For a set of 13 crystals that contain indium, a candidate with a band gap of 0.56 eV, within 0.09 eV, was sought. The calculations were performed with SIESTA and optB88-vdW, one candidate at a time. Prior to these calculations, all structures were relaxed at the PBEsol level.

The candidates are listed below together with their known mean atomic mass.

```
candidate                  mean atomic mass (u)
ScGaIn2N4 (R-3m)                             50
AlIn2As3 (I-4m2)                             80
Ga4In4Bi4Sb3As (R3m)                        126
Sc3GaIn2N6 (C2/m)                            43
AlGa2In3AsN5 (P3m1)                          55
LaInO3 (Pnma)                                60
InAgO2 (R-3m)                                64
LaInO3 (cubic perovskite)                    60
Ga2InAs3 (P3m1)                              80
GaIn3O6 (Pm)                                 51
InAlSb2 (Cm)                                 96
Al3GaIn2N6 (Cm)                              39
GaInSbAs (R3m)                               95
```

Candidates were selected with the help of earlier results for crystals that contain indium, which show that a higher mean atomic mass mostly coincides with a smaller band gap. The calculation for GaIn3O6, chosen as the first candidate, yielded 0.88 eV. As the value was too high, LaInO3 (Pnma) was taken next because of its higher mean atomic mass of 60 u. A value of 2.93 eV was obtained. The value for LaInO3 (Pnma) runs against the assumed trend and lies further from the target, which shows that more than the mean atomic mass is involved. Further candidates were considered. Since the value exceeded the target, Ga4In4Bi4Sb3As, with a higher mean atomic mass of 126 u, was calculated next, yielding 0.00 eV. The result lay below the target. Accordingly, a candidate with a lower mean atomic mass was selected, namely InAlSb2 (96 u), which gave 0.52 eV. Agreement within the tolerance was thereby obtained, and the search among the crystals was ended after four runs.